Which of 10 crystals of space group Pm has a minimum direct gap of 1.8 eV, within 0.1 eV? You calculate the minimum direct gap for one candidate at a time with r2SCAN in VASP 6.6.1. The following table shows, for each candidate, the formation energy that earlier calculations report.

| candidate | formation energy (eV/atom) |
|---|---|
| ZrSnPb2O6 | -2.188 |
| Zn6TeSe3S2 | -0.814 |
| Mg2ZnCdO4 | -2.149 |
| AlIn2AsN4 | -0.186 |
| ScGe4Bi3Te10 | -0.279 |
| Al4SbAs2P | -0.515 |
| Al2Ga3InN6 | -0.862 |
| MgZn2CdO4 | -1.832 |
| ZnPb3SeS3 | -0.580 |
| HfZnAl2N4 | -1.350 |

Earlier results for crystals of space group Pm show that a higher formation energy mostly goes with a smaller minimum direct gap. We use this to choose the next candidate.

ScGe4Bi3Te10 comes first, with a minimum direct gap of 0.5 eV. The value is too low. Next is HfZnAl2N4, whose formation energy of -1.350 eV/atom is lower, and the result is 3.0 eV. A straight line through the two latest results reaches the target at a formation energy of about -0.836 eV/atom. The best match left is Zn6TeSe3S2 (-0.814 eV/atom), and it yields 1.5 eV. Joining the last two results by a straight line, you expect the target at a formation energy of about -0.921 eV/atom. You pick Al2Ga3InN6, at -0.862 eV/atom, and get 1.9 eV. That matches the target of 1.8 eV, and the search ends after four runs.